Tuning the density of NbMo3Se8 (Pmm2) by strain along [001] under uniaxial stress

The aim here is to find the strain along [001] under uniaxial stress at which NbMo3Se8 (Pmm2) has a density of 6.86 g/cm³, to within 0.01 g/cm³. The runs were done with r2SCAN+D3(BJ) in VASP. Calculations are available only at the following settings: -3, -1.5, 0, +1.5 and +3 %.

A first calculation at 0 % yields 6.75 g/cm³.

The value so far is too low. Since stretching a crystal usually lowers its density, the next setting to try is -3 %, which gives 6.86 g/cm³. The search is finished: the result lies within the tolerance, reached in two runs.